Using VASP 6.6.1 and PBEsol, the density of 10 crystals of space group P-6m2 is calculated one candidate at a time until a value of 5.70 g/cm³ within 0.30 g/cm³ is found. Values of mean atomic mass, already known, are tabulated for the candidates below.

| candidate | mean atomic mass (u) |
|---|---|
| Mn2AsP | 53.9 |
| ScAlFe4N2 | 40.4 |
| AgAu4Sn | 169.1 |
| NbW2C3 | 82.8 |
| ZrHf5 | 163.9 |
| InAlN2 | 42.5 |
| Nb4As2O | 76.8 |
| Mg2MoC2F | 31.3 |
| Lu2AlAs3 | 100.3 |
| Sc2TlAs2P | 79.2 |

Earlier results for crystals of space group P-6m2 show that those with a higher mean atomic mass mostly have a higher density. For crystals of space group P-6m2, this is used to guide the choice.

The first candidate is Nb4As2O, with a calculated density of 7.78 g/cm³. With the result too high, Mn2AsP is calculated next, as its mean atomic mass of 53.9 u is lower. The value obtained is 6.63 g/cm³. A straight-line estimate through the last two results gives a mean atomic mass of about 35.4 u. The nearest remaining candidate, Mg2MoC2F at 31.3 u, yields 4.28 g/cm³. From a straight line through the two most recent points, a mean atomic mass of about 45.0 u is expected to meet the target. Among those left, InAlN2 (42.5 u) is nearest, and its result is 5.60 g/cm³. This crystal is therefore the one sought, and the search ends after four runs.